### Finding the right biaxial strain in the (0001) plane for a chosen minimum direct gap in GaInO3 (P6_3/mmc)

The goal is a minimum direct gap of 2.53 eV for GaInO3 (P6_3/mmc), give or take 0.01 eV. The question is what biaxial strain in the (0001) plane gets there. We use r2SCAN calculations in the unnamed plane-wave code to find out. Runs were possible at a fixed set of settings only. These were -1.6, -0.8, 0, +0.8 and +1.6 %.

A first calculation at 0 % gives 2.46 eV.
The result is below the target. We need a second point to learn the direction. At -0.8 %, we get 2.53 eV.
That meets the target of 2.53 eV, so the search is over.